**Fermi velocity among crystals of space group I4/mmm**

We calculate the Fermi velocity of 8 crystals of space group I4/mmm one after the other with revTPSS in VASP, until a value lies within 0.4 ×10⁵ m/s of 12.4 ×10⁵ m/s. All calculations used structures relaxed beforehand with PBEsol. The mean atomic mass of each candidate is already known and listed below.

| candidate | mean atomic mass (u) |
|---|---|
| NbNi3 | 67 |
| AlHg3 | 157 |
| AlAg3 | 88 |
| AlIn3 | 93 |
| VPd3 | 93 |
| MoGe2 | 80 |
| TaNi3 | 89 |
| Ti3Al | 43 |

Within crystals of space group I4/mmm, earlier results link a higher mean atomic mass to a higher Fermi velocity in most cases. Candidates are chosen with this in mind.

1. First, VPd3 is calculated. Its Fermi velocity is 3.1 ×10⁵ m/s.
2. That is too low, so a crystal with a higher mean atomic mass comes next: AlHg3, with a mean atomic mass of 157 u. It gives 12.7 ×10⁵ m/s.

This value matches the target of 12.4 ×10⁵ m/s within the tolerance, so the search ends with this crystal.